The aim here is to find the pressure at which GeSn3O4 (C2/m) attains a density of 6.79 g/cm³, to within 0.05 g/cm³. The answer comes from calculations with rev-vdW-DF2, run in VASP. Calculations are available only at the following settings: 0, 1.5, 3, 4.5 and 6 GPa.

The search begins at 4.5 GPa, where the result is 6.61 g/cm³. It is well established that pressure raises the density. As the current result was too low, the setting 6 GPa was the sensible next choice, and it returned 6.78 g/cm³. With this result inside the tolerance, the search is complete after two runs.